### Lattice parameter a of HfTaNb2C4 (Cmmm) and the pressure required for a given value

Which pressure gives HfTaNb2C4 (Cmmm) a lattice parameter a of 6.368 Å, to a tolerance of 0.002 Å? Runs with r2SCAN in VASP settle the question. The settings open to calculation are restricted to 0, 1.5, 3 and 4.5 GPa.

Starting at 0 GPa, one obtains 6.382 Å.
It is known that pressure usually shortens the lattice parameters. With the current value too high, the appropriate next setting is therefore 3 GPa, giving 6.362 Å.
From the last two runs, a linear estimate puts the target at about 2.1 GPa. At 1.5 GPa, the nearest setting to this, the result is 6.372 Å.
No available setting meets the target. Settings 1.5 GPa and 3 GPa are adjacent and bracket 6.368 Å, yet both miss it by more than the tolerance. The nearer result, 6.372 Å, comes from 1.5 GPa, and a straight line between the two results crosses the target at roughly 2.1 GPa.